The question here is at which pressure the lattice parameter a of AlBSbP (P3m1) reaches 3.69 Å, within 0.01 Å, and we answer it with PBEsol+D3(BJ) calculations in SIESTA 5.4.2. We're limited here, because the only settings available for a run are 0, 3, 6, 9 and 12 GPa.

First we try 9 GPa. That gives 3.63 Å.

The value so far is too low, and since pressure usually shortens the lattice parameters, the next setting to try is 3 GPa, which gives 3.70 Å.

That result is within the tolerance, and the search ends.

Between the runs, an interpolation puts the exact value of 3.69 Å at about 3.86 GPa.